A search over the biaxial strain in the (0001) plane for a target effective hole mass of LiNbO3 (R3c)

Calculations with SCAN in VASP are used to find a biaxial strain in the (0001) plane for LiNbO3 (R3c). At that setting, the effective hole mass should equal 2.111 mₑ within 0.020 mₑ. The structures used here come from an earlier relaxation with PBE. Only the settings -1.5, -0.75, 0, +0.75 and +1.5 % can be computed. Values between them are not available.

The search starts at 0 %, which gives 1.934 mₑ. The value is too low, but one run gives no direction. A further run at +1.5 % is needed. It yields 2.109 mₑ. This is within the tolerance. No further run is needed.